HfN (rock salt): reaching a target density by varying the pressure

Question: at which pressure does the density of HfN (rock salt) reach 13.94 g/cm³, within 0.06 g/cm³? Calculations with r2SCAN in the unnamed code answer it. Runs are available only at -2, 0, 3, 7, 15, 30, 50 and 100 GPa.

Run 1 at 0 GPa gives 13.79 g/cm³. So far the value is too low. The search moves to 15 GPa because pressure raises the density. Result: 14.47 g/cm³.

A straight line through the two latest runs meets the target at about 3.3 GPa. At 3 GPa, the nearest setting, the run gives 13.94 g/cm³. This is within the tolerance. The search ends.